**Step by step: matching a target band gap among crystals that contain sulfur**

Here we search among 8 crystals that contain sulfur for a band gap of 2.3 eV. A result within 0.1 eV counts as a match. We calculate the candidates one after another with PBE+D4 in VASP.

The following table gives one value per candidate: its volume per atom, as found in earlier calculations.

| candidate | structure | volume per atom (Å³) |
|---|---|---|
| Na2S | antifluorite | 23.07 |
| MoS2 | R3m | 17.37 |
| BeS | zinc blende | 14.06 |
| GeS | Pnma | 20.02 |
| SnS | Pnma | 23.78 |
| PbS | P1 | 26.20 |
| ZrS2 | CdI2 type | 22.32 |
| MgS | rock salt | 17.23 |

Earlier calculations on crystals that contain sulfur show a trend that guides our choice: crystals of this kind with a larger volume per atom mostly have a smaller band gap.

1. We begin the search with ZrS2. The result is 0.8 eV.
2. Too low, so next comes MoS2 with a smaller volume per atom of 17.37 Å³, giving 0.9 eV.
3. Too low. So the next pick has a smaller volume per atom. BeS, with 14.06 Å³, gives 3.1 eV.
4. The result is above the target. Moving to a larger volume per atom leads to MgS, whose volume per atom is 17.23 Å³. The calculation gives 2.8 eV.

Here the search stops without a result. If we follow the rule that guided it and look at the values gathered so far, the volume per atom we are after should be between 17.23 Å³ and 17.37 Å³. No untried candidate sits inside those bounds. Of all the crystals we computed in four runs, MgS came closest, with a value of 2.8 eV.